### Biaxial strain in the (10-10) plane that gives GaIn3Se4 (P3m1) the wanted in-plane stress

The workflow varies the biaxial strain in the (10-10) plane for GaIn3Se4 (P3m1). It stops when the calculated in-plane stress is within 0.1 GPa of −0.6 GPa. All runs use PBE+D3(BJ) in the unnamed plane-wave code. Only the settings -2, -1, +1 and +2 % are available for runs.

The search starts at +2 %. The result is 1.0 GPa. The value so far is too high. Since more stretching needs more tensile stress, the next setting is taken from the side this points to. That setting is −1 %. It gives −0.6 GPa. The result matches the target of −0.6 GPa within the tolerance. No further runs are needed.